The task is to find, among 16 crystals of space group I-42m, a crystal with a formation energy of -0.45 eV/atom, within 0.10 eV/atom. We calculate the formation energy for one candidate after another, with r2SCAN in VASP.

Before starting, it helps to recall the mean nearest-neighbour distance of the candidates, known from earlier calculations:

```
candidate   mean nearest-neighbour distance (Å)
SrTi2PbO6                                 2.105
InCd2CuS4                                 2.399
Mg2ScCuS4                                 2.381
Rb2KNbO8                                  1.857
Cu2GeO4                                   1.824
BeAg2GeS4                                 2.257
CoCu2PbSe4                                2.428
Zn2AgBO4                                  1.722
NaAlHg2S4                                 2.390
CdCu2GeSe4                                2.440
Cu3SbTe4                                  2.596
In2CdGeSb4                                2.730
NaLaTi2O6                                 2.063
KLaTi2O6                                  2.090
KLaNb2O6                                  2.154
In2CdGeBi4                                2.822
```

In earlier results for crystals of space group I-42m, crystals whose mean nearest-neighbour distance is larger mostly have a formation energy that is higher. This gives us a reasonable order in which to try the candidates.

The calculation for NaAlHg2S4 comes first and gives -0.80 eV/atom. The result is below the target. We therefore choose a candidate with a larger mean nearest-neighbour distance, namely CdCu2GeSe4 at 2.440 Å, and obtain -0.42 eV/atom. That matches the target of -0.45 eV/atom, so this is the crystal we wanted, and the search is complete after two runs.